### TaWS4 (single layer): matching a target density of states near the Fermi level through the share of S replaced by Te

In this example we wanted to know at which share of S replaced by Te the density of states near the Fermi level of TaWS4 (single layer) reached 0.568 states/eV per atom, within 0.001 states/eV per atom. We answered this with PBEsol calculations in PySCF 2.15.1. We did not relax the structures in this step. They had already been relaxed with r2SCAN. We restricted ourselves to 0, 25, 50, 75 and 100 %, because no calculations could be carried out at any other setting.

The first run, at 25 %, gave 0.464 states/eV per atom. The result was too low. With only one point we could not know which way to go, so a second run at 0 % followed. It gave 0.425 states/eV per atom.

From the last two points, a straight line gave about 92 % for the target. The nearest available setting was 100 %. It gave 0.568 states/eV per atom. This met the target of 0.568 states/eV per atom within the tolerance, so we stopped.